To locate the thickness of a film with (111) faces at which CdF2 (fluorite) attains an electron affinity of 4.492 eV within 0.005 eV, we performed PBE0@PBE calculations in GPAW 26.7.0 at several settings. As a preliminary step, the crystal structures had been relaxed with PBE, and these structures were then used unchanged. Only the settings 9.5, 12.7, 15.9 and 19 Å are admissible in the runs, which means that the search proceeds over these values alone.

Starting at 15.9 Å, we obtain 4.574 eV. Since the value is too high and a single point cannot indicate which way to proceed, a second run at 12.7 Å follows. It gives 4.546 eV. Since the previous step was in the right direction but too short, we proceed to 9.5 Å, where the result is 4.495 eV. With this value inside the tolerance, the search is complete after three runs.